Calculations with PBE in VASP determine the strain along [111] under uniaxial stress that brings the volume per atom of EuS (rock salt) to 24.752 Å³ within 0.020 Å³. Runs are possible only at -1.6, -0.8, 0, +0.8 and +1.6 %.

At 0 % the value is 24.837 Å³. The value so far is too high. Since stretching a crystal usually gives it more volume, the next setting is -0.8 %, which gives 24.742 Å³. That matches 24.752 Å³ within tolerance, and the search stops here, after two runs. Interpolating between runs gives about -0.716 % for exactly 24.752 Å³.